At what share of Te replaced by S does the density of VMo3Te8 (Pm) reach 6.07 g/cm³, to within 0.10 g/cm³? This question is addressed here by calculations with rVV10 in the unnamed plane-wave code. The set of settings at which calculations were possible is limited to 0, 37.5, 50, 75 and 100 %.

A first run is made at 100 %, giving 4.47 g/cm³. A value that is too low at an extreme setting leaves only one direction open. Accordingly, 75 % was examined next, and it gave 5.27 g/cm³. A linear estimate from the last two runs places the target near 50 %. The closest setting that can be used is 50 %, and there the value is 6.09 g/cm³. Since this agrees with the target of 6.07 g/cm³ to within the tolerance, the search concludes after three runs.